### Matching a wanted shear modulus within crystals of space group P4/mbm

I searched 12 crystals of space group P4/mbm for a shear modulus of 169 GPa, allowing 6 GPa either way, calculating one candidate at a time with MACE-MPA-0 in MACE.

Here are the candidates with their volume per atom, as found in earlier calculations:

```
candidate	volume per atom (Å³)
Nb2MnB2	11.4
Sr2TiIrO6	12.5
NaSbO3	11.9
La2Cu2Ag	23.8
NbRuPb2O6	13.5
SrZrO3	14.4
Sr2NbRuO6	13.2
HfPbO3	14.2
Hf2AlNi2	16.2
Sr2TiRuO6	12.4
Y3Ag2	26.5
MnCr2B2	8.8
```

The choice of candidates follows earlier results for crystals of space group P4/mbm: there, those whose volume per atom is larger mostly have a shear modulus that is lower.

I started with MnCr2B2, whose shear modulus came out as 188 GPa. Too high. I picked Nb2MnB2 next, with a larger volume per atom of 11.4 Å³, and obtained 165 GPa. This crystal is the one I was looking for, so the search ends here.